Which of 10 crystals that contain phosphorus has a band gap of 0.9 eV, within 0.1 eV? The band gap was calculated for one candidate at a time with PBE in GPAW with local orbitals. Structural relaxation was carried out beforehand with PBEsol, and the resulting structures were used without further change. The table below lists the mean atomic mass of each candidate, which is already known.

| candidate | mean atomic mass (u) |
|---|---|
| InP (zinc blende) | 72.9 |
| AlGaBP3 (P3m1) | 33.4 |
| AgPN2 (I-42d) | 41.7 |
| AlGa3SbP3 (R3m) | 56.4 |
| Mg3BiAs2P (P-6m2) | 66.1 |
| In2SbP (P3m1) | 95.6 |
| AlInBiP (Pmm2) | 95.4 |
| TaP (NiAs type) | 106.0 |
| Fe2Sb2P3Cl3 (Pmm2) | 55.4 |
| Ga4As3P (I-42m) | 66.8 |

In earlier results for crystals that contain phosphorus, crystals with a higher mean atomic mass have mostly shown a smaller band gap. This observation is used to choose among the candidates.

The search begins with Mg3BiAs2P, which gives 0.0 eV.

The value lies below the target. AlGaBP3, whose mean atomic mass is lower at 33.4 u, is therefore calculated next and gives 1.0 eV.

The result falls within the tolerance, so this crystal is the one that was looked for, and the search ends after two runs.